Which of 14 crystals of space group I-42m that contain sulfur reaches a density of 3.888 g/cm³, within 0.100 g/cm³, is settled by calculation. With PET-OMAD-S in UPET, the candidates are treated one at a time.

The mean atomic mass is already known for all candidates. It is listed in the following table.

```
candidate,mean atomic mass (u)
GaInCu2S4,55
ZnCu2PbS4,66
Li4TiS4,23
Hf4SiGe3S4,91
CdCu2SnS4,61
Hf3SnS8,76
Ag3AsS4,66
Na2SrGeS4,42
Zn2AlCuS4,44
Zn2InCuS4,55
Cu2HgSiS4,61
Cu2HgGeS4,66
Zn2GaCuS4,49
MgZn2CdS4,49
```

Earlier results for crystals of space group I-42m that contain sulfur show that those with a higher mean atomic mass mostly have a higher density. This guides the choice of the next candidate. The search starts with Hf3SnS8. Its density is 6.281 g/cm³. This is too high, so the next candidate should have a lower mean atomic mass: Zn2InCuS4, with a mean atomic mass of 55 u. It gives 4.546 g/cm³. Too high. Following the rule of thumb, we choose MgZn2CdS4, whose mean atomic mass of 49 u is lower, and find 3.853 g/cm³. Its result lies within the tolerance of the target, so this is the crystal sought, found after three runs.